To find which of 12 carbon-doped crystals that contain phosphorus has a change in volume per atom of -3.496 % within 0.070 %, I calculated the candidates one by one using GPAW at the PBE level. Earlier calculations provide the following values of the distance to the site's neighbours for the candidates.

```
candidate,crystal structure,defect,mean distance to neighbours (Å)
AlIn2AsP2,P3m1,"C-doped, cell of 24 atoms",2.1751
Al5AsP4,R3m,"C-doped, cell of 30 atoms",2.0169
ScAl2P3,P-6m2,"C-doped, cell of 24 atoms",2.2504
Al4SbAsP2,P-42m,"C-doped, cell of 32 atoms",2.0219
Al4AsP3,P-4m2,"C-doped, +1.5% biaxial strain in the (001) plane, cell of 32 atoms",2.0364
Y3BePS4,P-43m,"C-doped, cell of 36 atoms",2.9037
Li2Zn2AsP,R3m,"C-doped, +1.2% biaxial strain in the (0001) plane, cell of 24 atoms",2.3121
Al8As5P3,Cm,"C-doped, cell of 32 atoms",2.0266
AlInAsP,P3m1,"C-doped, cell of 36 atoms",2.1553
Al4InAs2P3,R3m,"C-doped, cell of 30 atoms",2.0361
InP,I-4m2,"C-doped, −1.5% biaxial strain in the (001) plane, cell of 32 atoms",2.2278
Li4Zn4As3P,P-43m,"C-doped, cell of 48 atoms",2.2709
```

In earlier results for carbon-doped crystals that contain phosphorus, those with a larger distance to the site's neighbours mostly had a larger change in volume per atom. I relied on this when choosing the next candidate.

1. I began with C-doped InP, which gave -1.884 %.
2. To bring the value down, I chose C-doped Al4SbAsP2, whose distance to the site's neighbours is smaller at 2.0219 Å. Its result was -3.407 %.
3. With the result too high, a smaller distance to the site's neighbours was called for, and C-doped Al5AsP4 (2.0169 Å) came next, giving -3.541 %.

That places the crystal within the tolerance, and the search among the candidates ended there.